Searching crystals of four elements for a target formation energy

Search over 10 crystals of four elements for a formation energy of -2.5721 eV/atom within 0.1000 eV/atom. Method: r2SCAN in VASP, one candidate per run.

From earlier calculations, the candidates have the following mean nearest-neighbour distances.

| candidate | structure | mean nearest-neighbour distance (Å) |
|---|---|---|
| CdSiAsP | I2_12_12_1 | 2.367 |
| WMoSi2Ge2 | Cmmm | 2.621 |
| LiInPb2O6 | P-31m | 2.112 |
| Al2InBP4 | P3m1 | 2.254 |
| TiSi2GeO8 | P3m1 | 1.661 |
| ScHf2TaO8 | I-4 | 1.997 |
| Hf3TiAl2C2 | P-3m1 | 2.398 |
| Be3InBi2P | P-6m2 | 2.455 |
| ScAl4InN6 | C2/m | 2.034 |
| La2YAlO6 | C2/m | 2.046 |

Earlier results for crystals of four elements show that those with a larger mean nearest-neighbour distance mostly have a higher formation energy. This guides the choice.

First: La2YAlO6, giving -3.6842 eV/atom. Below the target, so a larger mean nearest-neighbour distance is needed: Al2InBP4, at 2.254 Å, gives -0.3031 eV/atom. The last two results, joined by a straight line, point to a mean nearest-neighbour distance near 2.114 Å. LiInPb2O6, at 2.112 Å, comes nearest and gives -1.2982 eV/atom. The search closes without a find. Between 2.046 Å and 2.112 Å, where the results and the guiding rule put the mean nearest-neighbour distance of the wanted crystal, there is no untried candidate. Of all results, the one for La2YAlO6 came closest, at -3.6842 eV/atom.